I looked for one of 10 bismuth-doped crystals with a change in volume per atom of 2.2 % within 0.2 %, calculating the candidates one by one with MACE-MPA-0+D3(BJ) in MACE. The table below gives the distance to the site's neighbours for each candidate, taken from earlier calculations.

| candidate | crystal structure | defect | mean distance to neighbours (Å) |
|---|---|---|---|
| PbI2 | CdI2 type | Bi-doped, −0.75% biaxial strain in the (0001) plane, cell of 27 atoms | 3.11 |
| MgGa2O4 | spinel | Bi-doped, cell of 28 atoms | 2.19 |
| Si2Ge3SnN8 | Pm | Bi-doped, cell of 28 atoms | 2.25 |
| MgZnCl4 | C2/m | Bi-doped, +1.6% biaxial strain in the (100) plane, cell of 36 atoms | 2.71 |
| Sr2HfTiO6 | I4/m | Bi-doped, cell of 40 atoms | 2.21 |
| ZrSeS | P3m1 | Bi-doped, cell of 27 atoms | 3.11 |
| Ga3InTeSe3 | P3m1 | Bi-doped, cell of 32 atoms | 2.69 |
| Li2TiGeO5 | P4/nmm | Bi-doped, cell of 36 atoms | 2.22 |
| W2Mo2TeSe7 | P3m1 | Bi-doped, cell of 36 atoms | 2.81 |
| HgO | Pnma | Bi-doped, cell of 32 atoms | 2.28 |

Earlier results for bismuth-doped crystals show that those with a larger distance to the site's neighbours mostly have a smaller change in volume per atom, and I used that to guide the choice.

The search began with Bi-doped ZrSeS, giving 0.6 %.

The value falls short, which calls for a smaller distance to the site's neighbours. Bi-doped W2Mo2TeSe7, with 2.81 Å, gave 2.0 %.

This crystal fits the target, so no further candidates needed checking.